# Selection by band gap among crystals that contain bismuth

This section searches 13 crystals that contain bismuth for one whose band gap is 5.30 eV, within 0.10 eV. Each candidate is calculated separately with HSE06@PBE in GPAW 26.7.0. The crystal structures were relaxed beforehand with PBEsol, a different method from the one used for these values. The table below lists each candidate together with its mean atomic mass, which is already known.

\begin{tabular}{lrr}
\hline
candidate & structure & mean atomic mass (u) \\
\hline
BiAsO4 & I-4 & 58.0 \\
Cs2AgBiI5Br & I4mm & 129.7 \\
Ba3Na3BiP2 & P-6 & 83.5 \\
B3BiO6 & C2 & 33.7 \\
LiSn2BiO6 & R3 & 54.9 \\
Cs2LiBiBr6 & P4/mmm & 96.1 \\
CdBiBrO2 & P2\_1/m & 86.7 \\
BaMg2BiAs & C2/m & 94.0 \\
NaHf2BiO6 & Amm2 & 68.5 \\
LaAl2BiO6 & P-3m1 & 49.8 \\
K3Bi & Fm-3m & 81.6 \\
TaSi2BiO8 & I-4m2 & 47.8 \\
Cs2AgBiCl6 & Fm-3m & 79.5 \\
\hline
\end{tabular}

Earlier results for crystals that contain bismuth show that a higher mean atomic mass mostly goes with a smaller band gap. This tendency guided the choice of candidates. The search begins with CdBiBrO2, which gives 3.52 eV. To raise the result, a candidate with a lower mean atomic mass is selected: LiSn2BiO6 (54.9 u), giving 3.04 eV. Contrary to the rule of thumb, LiSn2BiO6 gives a value further from the target. The mean atomic mass is therefore not the sole factor, and the search goes on. Since the result is too low, TaSi2BiO8 is chosen next for its lower mean atomic mass of 47.8 u. Its calculated value is 3.05 eV. Since the result is too low, B3BiO6 is chosen next for its lower mean atomic mass of 33.7 u. Its calculated value is 5.28 eV. This crystal is therefore the one sought.